Among 10 point defects in crystals that contain indium, is there one whose substitution energy comes to 2.3 eV, within 0.1 eV? The substitution energy of each candidate is worked out in turn, using PBEsol in VASP.

The table that follows sets out the change in volume per atom for each candidate, taken from earlier calculations.

| candidate | crystal structure | defect | change in volume (%) |
|---|---|---|---|
| MgAlInO4 | R3m | Sn-doped, cell of 28 atoms | 4.835 |
| AlInP2 | I-42d | Ge-doped, cell of 32 atoms | −0.833 |
| Ga3InP4 | R3m | Si-doped, +3% biaxial strain in the (0001) plane, cell of 32 atoms | −0.856 |
| Al2Ga3InN6 | P-4m2 | Pb-doped, cell of 48 atoms | 1.017 |
| AlGaIn2O6 | P-6m2 | Si-doped, cell of 40 atoms | 0.685 |
| InAuTe2 | R3m | Sb-doped, cell of 28 atoms | −0.171 |
| AlIn4Sb4As | R3m | Hg-doped, cell of 30 atoms | −0.476 |
| In3As2N | P3m1 | C-doped, cell of 24 atoms | −0.389 |
| Sc2InN3 | Amm2 | Pb-doped, cell of 24 atoms | 2.242 |
| Sc2Ga3InN6 | Pm | Al-doped, cell of 24 atoms | −0.906 |

For point defects in crystals that contain indium, past results indicate that the change in volume per atom and the substitution energy tend to rise together. A larger change in volume per atom therefore points to a higher substitution energy, which informs the next choice.

The search opens with Al-doped Sc2Ga3InN6, and the result is −2.1 eV. To bring the value up, the next choice has a larger change in volume per atom: Pb-doped Sc2InN3, at 2.242 %, giving 2.3 eV. This crystal is the one the search set out to find.